The task is to find the share of In replaced by Al at which In3P2N (Pm) has a volume per atom of 17.67 Å³, to within 0.30 Å³. The calculations use r2SCAN in VASP 6.6.1. Only the following settings are available for runs: 0, 33.3, 66.7, 83.3 and 100 %.

At 100 %, the starting point, the result is 16.45 Å³. An initial calculation at the limit of the range gave a value below the target. Only settings in one direction are therefore left, and 83.3 % follows with 17.52 Å³. We have reached the target of 17.67 Å³ within the tolerance, which ends the search.